This search looks among 10 crystals of three elements for one with a linear thermal expansion coefficient at 300 K of 34.61 ×10⁻⁶/K, within 1.00 ×10⁻⁶/K. Candidates are calculated one by one with PET-OMAD-S in UPET.

Earlier calculations give the bulk modulus of each candidate. The table lists these values.

```json
[
  {"candidate": "PbBrF (P4/nmm)", "bulk modulus (GPa)": 43},
  {"candidate": "BaAgAs (P6_3/mmc)", "bulk modulus (GPa)": 49},
  {"candidate": "ZrAlNi2 (Heusler)", "bulk modulus (GPa)": 152},
  {"candidate": "CdSO4 (Cmcm)", "bulk modulus (GPa)": 59},
  {"candidate": "Zr2HfC3 (I4/mmm)", "bulk modulus (GPa)": 227},
  {"candidate": "NaZnP (P4/nmm)", "bulk modulus (GPa)": 46},
  {"candidate": "HfTi3N4 (Pm-3m)", "bulk modulus (GPa)": 247},
  {"candidate": "SrCu2Se2 (I4/mmm)", "bulk modulus (GPa)": 62},
  {"candidate": "Al3InN4 (Pm)", "bulk modulus (GPa)": 177},
  {"candidate": "AlB3P4 (P-43m)", "bulk modulus (GPa)": 132}
]
```

For crystals of three elements, earlier results link the bulk modulus and the linear thermal expansion coefficient at 300 K. A higher bulk modulus mostly means a smaller linear thermal expansion coefficient at 300 K. The choice of candidates follows this rule.

Zr2HfC3 is the first candidate. It gives 4.41 ×10⁻⁶/K. The result is below the target. The next choice is PbBrF, with a lower bulk modulus of 43 GPa. It gives 34.56 ×10⁻⁶/K. This crystal meets the target. The search took two runs.